Pressure as a handle on the minimum direct gap of ZnSnO2 (P4mm)

We look for the pressure that gives ZnSnO2 (P4mm) a minimum direct gap of 2.485 eV, within 0.010 eV, using mBJ calculations in VASP 6.6.1. Structures were not relaxed with the method used here but earlier, with PBE+D3(BJ). You may choose from 0, 0.5, 1, 1.5 and 2 GPa, and no other settings are possible.

At 0 GPa, the first run gives 2.558 eV.

Since the starting setting was an extreme one and its result came out too high, the search can only move in one direction. Trying 1 GPa gives 2.426 eV.

Next, a linear estimate from the last two runs gives about 0.55 GPa, so the run is made at 0.5 GPa. It gives 2.487 eV.

With this, the result is within the tolerance and we stop after three runs.